For TaVMoSi6 (P2), runs with PBE in GPAW were used to locate the pressure that gives a lattice parameter c of 4.657 Å ± 0.003 Å. Results exist for the settings 0, 1.5, 3 and 6 GPa only. Intermediate settings were not computed.

The run at 0 GPa, the first of the series, gives 4.686 Å.
As pressure usually shortens the lattice parameters, and the value obtained so far was too high, the search continued with 1.5 GPa. The result was 4.672 Å.
A straight line through the last two runs reaches the target at about 3.1 GPa. The nearest available setting is 3 GPa, which gives 4.659 Å.
The search therefore ends, having required three runs in total.